For a set of 11 point defects in crystals that contain germanium, a candidate with a maximum gap near the Fermi level of 1.799 eV, within 0.100 eV, was sought. The calculations were performed with the unnamed plane-wave code and r2SCAN, one candidate at a time.

Values of the distance to the site's neighbours are available from earlier calculations for all candidates and are collected in the following table.

```
candidate   crystal structure                             defect  mean distance to neighbours (Å)
Si2Ge3SnN8                 Pm          C-doped, cell of 28 atoms                            1.891
CuIrGeS4                 Imma         Si-doped, cell of 28 atoms                            2.339
GeS                         –                      25% Sb, sheet                            2.854
Si5Ge7Sn2                Imm2         Al-doped, cell of 28 atoms                            2.490
ScGaSiGeO7                 P1         Sn-doped, cell of 44 atoms                            1.985
MgCu2GeTe4              I-42m         Ag-doped, cell of 40 atoms                            2.756
GeSb2Te4                    –  Bi-doped, sheet, cell of 28 atoms                            3.133
Si3GeO8                  P2/m         Ga-doped, cell of 48 atoms                            1.920
Si5GeN8                    Pm          S-doped, cell of 28 atoms                            2.156
ZrSiGe2O8                C2/m         Bi-doped, cell of 48 atoms                            2.160
Mg2GeO4                spinel          P-doped, cell of 56 atoms                            2.116
```

For point defects in crystals that contain germanium, earlier results indicate that the maximum gap near the Fermi level is mostly smaller when the distance to the site's neighbours is larger. This relation was applied in selecting the candidates.

Initially, S-doped Si5GeN8 was calculated, and its maximum gap near the Fermi level was found to be 2.472 eV. A crystal with a larger distance to the site's neighbours was required, since the result was too high. For Si-doped CuIrGeS4, with 2.339 Å, the calculation yielded 0.859 eV. Fitting a straight line to the last two results pointed to a distance to the site's neighbours of about 2.232 Å. Next was Bi-doped ZrSiGe2O8, with 2.160 Å, the nearest available. Result: 1.420 eV. The search did not yield the wanted crystal. According to the rule followed and the results collected, its distance to the site's neighbours should lie between 2.156 Å and 2.160 Å. No candidate that remains untried has a distance to the site's neighbours in this interval. The closest result was obtained for Bi-doped ZrSiGe2O8, for which 1.420 eV was computed.